Screening crystals that contain hafnium for a target minimum direct gap

This entry searches 17 crystals that contain hafnium for one with a minimum direct gap of 1.65 eV, within 0.20 eV. Each candidate is calculated in turn with optB86b-vdW in VASP. The crystal structures were relaxed with PBE before these calculations.

Each candidate's mean atomic mass is already available, as listed here.

| candidate | structure | mean atomic mass (u) |
|---|---|---|
| Zr3HfO8 | Pmmm | 48.35 |
| ZrHfSi2O8 | I-4m2 | 37.82 |
| ZrHfPb2O6 | P4/mmm | 78.01 |
| Sr2ZrHfO6 | Pmna | 54.09 |
| Mg2HfTiO6 | P4/mmm | 37.10 |
| HfSn2O6 | P-3m1 | 56.88 |
| HfZn2PbO6 | R3 | 61.24 |
| BaHfAl2O6 | R32 | 46.58 |
| Zr2HfO6 | P-3m1 | 50.77 |
| HfO2 | P2_1/c | 70.16 |
| Hf5GeN8 | Pm | 76.94 |
| Li2HfWS6 | R3 | 56.86 |
| HfSiO4 | Pmc2_1 | 45.10 |
| Li2HfWSe6 | R3 | 85.00 |
| Hf2SiN4 | I-42d | 63.01 |
| HfSi3O8 | P-4 | 32.56 |
| HfS2 | P2_1/c | 80.87 |

As a guide, earlier results show that crystals that contain hafnium with a higher mean atomic mass mostly have a smaller minimum direct gap.

The first crystal calculated is HfS2. Its minimum direct gap is 1.17 eV. To bring the value up, a crystal with a lower mean atomic mass is needed. Hf5GeN8, with a mean atomic mass of 76.94 u, gives 1.29 eV. From a straight line through the last two points, the target corresponds to a mean atomic mass of roughly 65.15 u. Among the remaining crystals, Hf2SiN4 with 63.01 u comes closest. It gives 1.72 eV. That matches 1.65 eV within the tolerance, so this crystal is the one sought, found after three runs.